Here the lattice parameter a of K2Ag4S3 (C2/m) should come out at 16.9084 Å, within 0.0200 Å. The unknown is the share of K replaced by Na. We search for it with PET-OMAD-S runs in UPET. Only a fixed set of settings is allowed: 0, 25, 50, 75 and 100 %.

To begin, we take 25 %. This yields 17.1915 Å. That is too high. A second point is needed to see the trend. At 0 % the value is 17.4579 Å. A straight line through the last two runs reaches the target at about 52 %. The nearest setting available is 50 %. It gives 16.9580 Å. The change was in the right direction but too small. At 100 %, further along, we get 16.3011 Å. Since the target falls between the values at 50 % and 100 %, we pick 75 % next. It yields 16.8369 Å. We stop here with no setting found. Between the neighbours 50 % and 75 %, the results straddle 16.9084 Å. Neither is within the tolerance. 50 % is nearest, giving 16.9580 Å. A straight line through both results hits the target at around 60 %.

The following table gathers the runs just described. The order is that in which they were made.

| share replaced (%) | a (Å) |
|---|---|
| 25 | 17.1915 |
| 0 | 17.4579 |
| 50 | 16.9580 |
| 100 | 16.3011 |
| 75 | 16.8369 |